Using Quantum ESPRESSO 7.5 with rev-vdW-DF2, we search for the number of layers that brings the electron affinity of PbO (P4/nmm) to 2.303 eV within 0.030 eV. Calculations are available only at 1, 2, 3 and 5 layers.

The search begins at 5 layers, with a result of 2.846 eV.

The opening run at the edge of the range produced a value that is too high. With one side excluded, the search continues at 3 layers, which yields 2.703 eV.

Right direction, insufficient step: we continue to 2 layers and obtain 2.474 eV.

The result moved toward the target without reaching it. A run further on, at 1 layer, returns 2.318 eV.

The search is complete after four runs, since this value matches the target within the tolerance.